Among 10 crystals that contain tellurium, which one has an effective electron mass of 0.05 mₑ? The tolerance is 0.01 mₑ. Candidates are calculated one after another with PBEsol in GPAW 26.7.0. Before these calculations, all structures had been relaxed with r2SCAN. Earlier calculations give the band gap for every candidate. The following table lists them.

| candidate | structure | band gap (eV) |
|---|---|---|
| ZnAlSbTe | R3m | 1.1 |
| LiGaTe2 | I-42d | 1.7 |
| Mg4TeSe3 | P-43m | 2.0 |
| MgCd3Te2Se2 | P3m1 | 0.4 |
| Cd4TeSeS2 | Cm | 0.4 |
| K2Te | antifluorite | 1.9 |
| Cd4TeSe2S | P-42m | 0.4 |
| Hf2Sn2TeSe4S3 | P1 | 0.7 |
| Tl2TeS4 | I4/m | 0.8 |
| Zn3Te2Se | C222 | 0.3 |

Earlier results for crystals that contain tellurium show that those with a larger band gap mostly have a larger effective electron mass. This trend guides the choice of candidates. The calculation for Cd4TeSeS2 comes first. It yields 0.07 mₑ. The result exceeds the target. So we choose Zn3Te2Se, whose band gap is smaller at 0.3 eV. Its result is 0.05 mₑ. This crystal meets the requirement. The search ends after two runs.